This section searches 9 films that contain germanium for an ionisation energy of 5.19 eV, with a tolerance of 0.10 eV. The ionisation energy of each candidate is computed in turn with CP2K at the optB88-vdW level. Before the calculations, the structures were relaxed using PBE. From earlier calculations, the band gap of each candidate is known. The values are given in the following table.

| candidate | crystal structure | film | band gap (eV) |
|---|---|---|---|
| GeO2(001) | – | 9 Å, O at the surface | 0.5 |
| SiGe3(11-20) | P3m1 | 4.0 Å, H-capped | 2.6 |
| Ge4SnC(11-20) | P3m1 | 7.8 Å | 0.2 |
| In2Ge2O7(110) | C2/m | 10.6 Å | 1.5 |
| GeSn(110) | zinc blende | 11.0 Å, H-capped | 0.3 |
| ZnGeN2(100) | Pna2_1 | 5.5 Å | 1.5 |
| SiGe4(100) | C2/m | 17.4 Å, H-capped | 0.6 |
| TiGe2O6(001) | C2 | 11.7 Å | 3.5 |
| SiGeO4(001) | P2_1 | 7.1 Å | 2.7 |

Among films that contain germanium, a larger band gap has mostly gone together with a higher ionisation energy in earlier results, and the choice was made accordingly. Starting with TiGe2O6(001), the calculated ionisation energy is 8.68 eV. The value exceeds the target. Next is GeO2(001), whose band gap is smaller, at 0.5 eV. The result is 7.28 eV. The result is too high, so a crystal with a smaller band gap is chosen next: Ge4SnC(11-20), with 0.2 eV. It gives 4.56 eV. From the last two results, a linear estimate gives roughly 0.3 eV for the band gap. The candidate left that comes nearest is GeSn(110) (0.3 eV). It gives 4.70 eV. Based on the results and the rule used to guide the search, the crystal sought should have a band gap between 0.3 eV and 0.5 eV. None of the remaining candidates falls within these limits, so the search was stopped. The nearest value came from GeSn(110) (4.70 eV).